Using PBE in VASP, we search for the share of Sr replaced by Ba that gives SrClF (P4/nmm) a density of 4.135 g/cm³, within 0.030 g/cm³. At settings other than 0, 25, 50, 75 and 100 %, no runs could be done.

At 75 %, the first calculation gives 4.298 g/cm³. The value is too high. Since a single run does not show the direction, a second run follows at 50 %, giving 4.146 g/cm³. This is within the tolerance, so the search ended after two runs.